## Finding the pressure that gives Rb2SrSnIBr5 (Pmmm) the right band gap

At what pressure does Rb2SrSnIBr5 (Pmmm) arrive at a band gap of 0.92 eV, give or take 0.02 eV? The search below answers this with PBEsol calculations in GPAW 26.7.0. Because runs can only be performed at 0, 0.5, 1 and 2 GPa, the question comes down to choosing among these settings.

The search begins at 0 GPa, where the result is 1.11 eV. The search began at the edge of the range, where the result turned out too high. That narrowed the options to settings on one side only, and the following run, with 1 GPa, gives 0.93 eV. This result is close enough to the target of 0.92 eV, and the search stops.